Here we search 14 crystals that contain oxygen for a volume per atom of 9.190 Å³, allowing 0.200 Å³ either way. Every calculation is a PBEsol+U run in SIESTA 5.4.2, made for one candidate before moving on. We start from the following table, which gives the known mean atomic mass of each candidate.

```
candidate           mean atomic mass (u)
BaTiAl2O6 (I-42m)                  33.52
CaHfTiPbO6 (P-42c)                 56.96
V2CdP4O14 (P-1)                    26.77
LiLaV2O7 (I-4m2)                   32.70
Li6ZnO4 (P4_2/nmc)                 15.55
Sr2LuFeO6 (Fm-3m)                  50.20
ZrTiPb2O6 (R3m)                    64.95
MgSO4 (Cmcm)                       20.06
Ba2ZrTiO6 (P4mm)                   50.97
CrPbO4 (Pnma)                      53.87
Zr2HfTiO8 (P-4m2)                  44.73
WSnO5 (I4mm)                       54.65
CaTi2SnO6 (P4/mmm)                 35.05
SrCaTi2O6 (Fm-3m)                  31.94
```

For crystals that contain oxygen, earlier results indicate that the volume per atom is mostly larger where the mean atomic mass is higher. We let this steer the search. The search opens with ZrTiPb2O6, which gives 13.316 Å³. To bring the value down, we move to CaTi2SnO6, whose mean atomic mass of 35.05 u is lower. Its result is 11.844 Å³. The result is above the target. The next candidate should have a lower mean atomic mass, and MgSO4, at 20.06 u, gives 11.114 Å³. Too high, so a lower mean atomic mass is wanted. We take Li6ZnO4 (15.55 u), which yields 9.074 Å³. This crystal is therefore the one we wanted, found after four runs.